# Selection of crystals of space group Imma that contain fluorine by volume per atom

Which of 11 crystals of space group Imma that contain fluorine has a volume per atom of 13.98 Å³, within a tolerance of 0.10 Å³? To answer this, the volume per atom is computed for each candidate in turn with PBE+U in VASP. The candidates and their known values of the mean atomic mass are presented in the following table.

| candidate | mean atomic mass (u) |
|---|---|
| Na2MnAlF7 | 23.7 |
| RbGaNiF6 | 36.4 |
| InFeCu2F7 | 39.2 |
| KInNiF6 | 36.3 |
| CsMgFeF6 | 36.3 |
| K2AlNiF7 | 27.0 |
| LiMn2HgF7 | 40.9 |
| Li2ZnCoF7 | 24.7 |
| Li2VMnF7 | 23.0 |
| KCoNiF6 | 30.1 |
| RbMgNiF6 | 31.4 |

Among crystals of space group Imma that contain fluorine, previous calculations indicate that a higher mean atomic mass generally accompanies a larger volume per atom. The search is directed accordingly.

Starting with CsMgFeF6, the calculated volume per atom amounts to 16.09 Å³.

The value lies above the target. The next candidate is therefore K2AlNiF7, with a lower mean atomic mass of 27.0 u, and its calculation yields 13.97 Å³.

This crystal is therefore the one sought, and the search concludes.